This part of the data set records a search for the biaxial strain in the (010) plane that brings the mean nearest-neighbour distance of VReMo2S8 (Imm2) to 2.355 Å, to within 0.002 Å, using calculations with r2SCAN+D3(BJ) in VASP 6.6.1. Calculations in this data set can be run only at -2.4, -1.2, 0, +1.2 and +2.4 %, and no intermediate settings are available.

The search begins at 0 %, where the result is 2.371 Å. The value so far was too high, and since stretching a crystal usually moves its atoms apart, the search moved to -2.4 %, which gave 2.354 Å. The result falls within the tolerance around the target 2.355 Å, which ended the search after two runs. By interpolation between the calculated points, the value would be exactly 2.355 Å at about -2.26 %.